**Adjusting biaxial strain in the (111) plane to set the mean nearest-neighbour distance of ZnO (zinc blende)**

Calculations with LDA in CP2K were used to find the biaxial strain in the (111) plane that brings the mean nearest-neighbour distance of ZnO (zinc blende) to 1.968 Å within 0.001 Å. Within this data set, the setting takes the values -1.5, 0, +1.5 and +3 % only.

The search starts at 0 %, with a result of 1.955 Å.

The value obtained so far is too low, and stretching a crystal usually moves its atoms apart. The search therefore moved to +1.5 %, where the result is 1.963 Å.

A linear estimate based on the last two runs gives about +2.4 %. Of the available settings, +3 % is closest. It yields 1.969 Å.

With this result inside the tolerance, the search is complete. It required three runs.